A target mean nearest-neighbour distance of 1.932 Å for MoSiC2 (P6_3mc), within 0.001 Å, is approached by varying the biaxial strain in the (10-10) plane, with each run computed using PBEsol in VASP 6.6.1. Only the settings -1, 0, +1 and +2 % were accessible to the calculations.

At 0 %, a value of 1.925 Å is obtained. Because stretching a crystal usually moves its atoms apart and the current value was too low, +1 % was chosen for the next run, giving 1.931 Å. The result falls within the tolerance, and the search was terminated at this point.